The question addressed here is at which share of S replaced by Se the density of PtSn3S8 (R-3m) equals 5.6 g/cm³ to within 0.1 g/cm³. Calculations with PBEsol in VASP are used to answer it. The available runs are restricted to the settings 0, 25, 50, 87.5 and 100 %.

The initial run is made at 25 % and gives 5.3 g/cm³.

The result lies below the target. To establish the direction, a second calculation is carried out at 50 %, which yields 5.7 g/cm³.

The run at 50 % gives 5.7 g/cm³ and thus meets the target of 5.6 g/cm³, after two runs.

Interpolation between the runs places exactly 5.6 g/cm³ at about 43.7 %.